We look for a Young's modulus of 182.81 GPa, within 6.00 GPa, among 13 crystals of space group R-3m. The Young's modulus is calculated with PET-MAD-S 1.6 in UPET 0.3.1, one candidate at a time. The table below lists the volume per atom for every candidate, taken from earlier calculations.

```
candidate	volume per atom (Å³)
SnPb6S7	26.51
Zn6As3P	19.50
Cd2SeS	21.52
GaCuO2	10.91
CdSn3S4	23.52
Ge2Sn2Se3S	24.16
Pb2SeS	28.13
Nb2SiC	14.06
CsLuF4	17.69
Li2HCl	13.19
Sb	31.70
ZrMoN2	11.05
Ti2N	12.45
```

We can lean on earlier results for crystals of space group R-3m. In those, crystals with a larger volume per atom mostly had a lower Young's modulus. The choice follows this trend. Our first calculation is for Zn6As3P. It gives 79.69 GPa. That is too low. So next we pick a crystal with a smaller volume per atom: GaCuO2, at 10.91 Å³. It gives 179.83 GPa. That is close enough to 182.81 GPa. This crystal is the one we wanted.